Which of 12 crystals that contain sulfur has an elastic constant C11 of 60.08 GPa, within 3.00 GPa? Candidates are calculated one at a time with MACE-MPA-0 in MACE. For each candidate, the volume per atom has been calculated before. These values are summarised in the table that follows.

```
candidate   structure  volume per atom (Å³)
ZrS           WC type                  17.7
La2CdS4        spinel                  29.3
Pb2SeS           R-3m                  28.7
AlGaAg2S4         I-4                  22.0
MgHgS2          P-4m2                  25.1
Be2Cd2TeS3       P3m1                  21.6
Ba2S3          I4_1md                  30.0
ZnBeS2           P3m1                  17.3
Ge4SeS7           R3m                  20.3
GaCuS2           P3m1                  19.3
Mg6ZnS7          R-3m                  17.6
MgMnSeS           R3m                  19.5
```

The choice of candidates is guided by earlier results for crystals that contain sulfur. In these, the elastic constant C11 is mostly lower when the volume per atom is larger.

Candidate 1 is MgMnSeS. Its elastic constant C11 is 117.40 GPa. Since the value is too high, MgHgS2 is taken next for its larger volume per atom of 25.1 Å³. The result is 83.12 GPa. The last two results, joined by a straight line, point to a volume per atom of about 28.9 Å³. Pb2SeS is nearest among those left (28.7 Å³) and gives 74.74 GPa. The result is above the target. A larger volume per atom is chosen next: Ba2S3, with 30.0 Å³, which gives 59.89 GPa. This crystal is the one that was sought. Its value matches the target of 60.08 GPa within the tolerance.